Among crystals of three elements: finding a crystal with a given bulk modulus

Among 9 crystals of three elements, we looked for one with a bulk modulus of 129.0 GPa, within 4.0 GPa. The bulk modulus was calculated with PET-OMat-S in UPET, candidate by candidate. The table shows the mean nearest-neighbour distance of the candidates, as found in earlier calculations.

```
candidate,mean nearest-neighbour distance (Å)
Sc2AlP3 (Immm),2.577
In5As2P3 (I-4m2),2.608
Hg5Te4Se (R3m),2.832
CoNi2Pt (P2/m),2.573
Cr2AlN (P6_3/mmc),2.138
Cu4Ag3Pt (R3m),2.627
CoCuAg2 (Pmm2),2.677
FeRu5Sn6 (C2/m),2.678
Mg6Sb3As (R-3m),2.749
```

Earlier results for crystals of three elements showed a pattern. Those with a larger mean nearest-neighbour distance mostly had a lower bulk modulus. This guided the choice.

First came CoNi2Pt. Its bulk modulus was 179.4 GPa. Above the target. A crystal with a larger mean nearest-neighbour distance was needed. We took Mg6Sb3As (2.749 Å), which gave 39.5 GPa. We drew a straight line through the last two results. It reached the target at a mean nearest-neighbour distance of about 2.636 Å. The closest remaining candidate was Cu4Ag3Pt (2.627 Å). It gave 126.3 GPa. The crystal matched the target. We stopped here.